At which share of Al replaced by In does the lattice parameter c of AlN (wurtzite) reach 5.48 Å, give or take 0.04 Å? Calculations with PBE in VASP 6.6.1 can answer that. The possible settings are 0, 25, 50, 75 and 100 %. Runs at other values are not an option.

We start at 25 % and get 5.27 Å. That is too low, and a single run does not show which way to go, so the next run is at 50 %. It gives 5.50 Å. This meets the target of 5.48 Å within the tolerance, so no further runs are needed. In all, the search took two runs. If we interpolate between the runs, exactly 5.48 Å falls at about 47.8 %.